The task is to find the biaxial strain in the (001) plane that brings the band gap of BaSrTiPbO6 (Pmm2) to 1.02 eV, within 0.01 eV. Each run is a PBE calculation in the unnamed code. Only the settings 0, +0.8, +1.6 and +2.4 % are open to us.

The starting point is 0 %. There the value is 1.23 eV. The search starts at the edge of the range of settings. That first value is already too high. So every remaining candidate lies on one side. Next comes +0.8 %. The result is 1.12 eV. A linear estimate from the last two runs points to about +1.53 %. The closest setting we can use is +1.6 %. The result there is 1.02 eV. This falls within the tolerance. No further runs are needed.